To find which of 12 crystals that contain hafnium has a maximum zone-centre phonon frequency without LO shift of 746.64 cm⁻¹ within 20.00 cm⁻¹, I calculated the candidates one by one using UPET 0.3.1 at the PET-OMAD-S level.

The mean atomic mass of each candidate is already known and is listed below.

| candidate | mean atomic mass (u) |
|---|---|
| HfAg (P4/nmm) | 143.2 |
| Hf3Zn4W3 (Amm2) | 134.9 |
| Hf2Nb3CN4 (Immm) | 70.4 |
| Sr2Hf2Pb2Bi (Cc) | 165.1 |
| ScHfTi2Si4 (Pm) | 53.9 |
| MgHf2CdO6 (Pmn2_1) | 59.0 |
| HfTa3Si4 (Pmmm) | 104.2 |
| HfTaSi2 (Pmmn) | 103.9 |
| Cs2HfI6 (Fm-3m) | 134.0 |
| ZrHfV4 (Cm) | 78.9 |
| Hf2TiC2N (P-3m1) | 73.8 |
| HfInAg2 (Heusler) | 127.3 |

Among crystals that contain hafnium, a higher mean atomic mass has mostly gone with a lower maximum zone-centre phonon frequency without LO shift in earlier results. This guided the choice of candidates.

I began with Hf2TiC2N, which gave 661.48 cm⁻¹. To bring the value up, I chose MgHf2CdO6, whose mean atomic mass is lower at 59.0 u. Its result was 756.26 cm⁻¹. With this result inside the tolerance, this crystal is the one sought, found after two runs.